A mean nearest-neighbour distance of 2.2988 Å, within 0.0050 Å, is sought among 8 crystals of space group Aem2 that contain sulfur. For this purpose, the candidates are calculated individually with UPET 0.3.1 at the PET-MAD-S 1.6 level. The mean atomic mass of each candidate is already known and is listed in the following table.

```
candidate     mean atomic mass (u)
CdCu2GeS4                       55
ZnGa2S4                         48
Ag2GePbS4                       78
CdAg2SnSe2S2                    84
AlGaAg2S4                       55
GaCuTeS                         73
ZnCu2GeS4                       49
Mg2AlAgS4                       39
```

Candidates were chosen with reference to earlier results for crystals of space group Aem2 that contain sulfur, which show that a higher mean atomic mass mostly goes with a larger mean nearest-neighbour distance. The search is started with CdAg2SnSe2S2, which gives 2.4922 Å. This result is too high, so a crystal with a lower mean atomic mass is taken next: ZnGa2S4, with a mean atomic mass of 48 u. It gives 2.2721 Å. A crystal with a higher mean atomic mass is required because the result lies below the target. CdCu2GeS4, with a mean atomic mass of 55 u, is calculated next and gives 2.2954 Å. This is within the tolerance of the target, 2.2988 Å, and this crystal is therefore identified as the one sought. The search ended after three runs.